The task was to find, among 13 crystals of space group P-4m2, one whose maximum zone-centre phonon frequency without LO shift was 594 cm⁻¹ within 20 cm⁻¹. Candidates were calculated one at a time with LDA in CP2K 2026.2. Earlier calculations had given the bulk modulus for every candidate, as listed below.

```
candidate   bulk modulus (GPa)
B2AsN                    213.7
GaAlN2                   201.0
AlGaIn2Sb4                51.2
GaInSb2                   50.4
InAgSe2                   60.0
ZrTiCo2Sb2               161.5
TiSiS4                    35.6
AlGa3P4                   89.8
ZrTiCo2Bi2               144.2
CdHgI4                    17.0
AlInP2                    79.7
GaAlP2                    89.4
TiSiC2                   201.1
```

The choice was guided by earlier results for crystals of space group P-4m2: a higher bulk modulus mostly went with a higher maximum zone-centre phonon frequency without LO shift.

The maximum zone-centre phonon frequency without LO shift of GaInSb2, the first candidate, was 205 cm⁻¹.

The value fell short of the target, so we moved to a higher bulk modulus and took ZrTiCo2Sb2 (161.5 GPa), which gave 270 cm⁻¹.

Too low: the next choice was B2AsN, whose bulk modulus was higher at 213.7 GPa. The result was 860 cm⁻¹.

A straight line through the last two results put the target at a bulk modulus of about 190.2 GPa. Of those left, GaAlN2 came nearest, at 201.0 GPa, and gave 706 cm⁻¹.

The results from four runs and the search rule narrowed the bulk modulus of the wanted crystal to between 161.5 GPa and 201.0 GPa. No untried candidate fell inside those bounds, so the search ended without a find. The closest value obtained was 706 cm⁻¹, for GaAlN2.